The biaxial strain in the (0001) plane is sought at which PtSb (NiAs type) has a density of 12.117 g/cm³, to within 0.030 g/cm³. The density is calculated with PBE using SIESTA 5.4.2. Runs can be performed at -2, -1, 0, +1 and +2 %, and at no other setting.

Run 1 is made at −2 % and gives 12.344 g/cm³.
It is known that stretching a crystal usually lowers its density. As the value was too high, the search moved to 0 %, and the result was 12.128 g/cm³.
This lies within the tolerance of the target value, and the search ends here.